This search looks for the biaxial strain in the (0001) plane that gives MgZnO2 (P-6m2) a band gap of 1.51 eV, within 0.01 eV. Each run is a calculation with optB88-vdW in SIESTA. The calculations could be run only at -3, -2, -1 and 0 %.

At 0 %, the first calculation yields 1.33 eV.

The first result, from an end of the range, was too low. All remaining settings lie on one side of it. The next choice is −1 %. That run returns 1.41 eV.

The last two runs define a straight line. It hits the target at roughly −2.3 %. At −2 %, the nearest setting, the value is 1.51 eV.

It lies within the tolerance of the target. No further run is needed.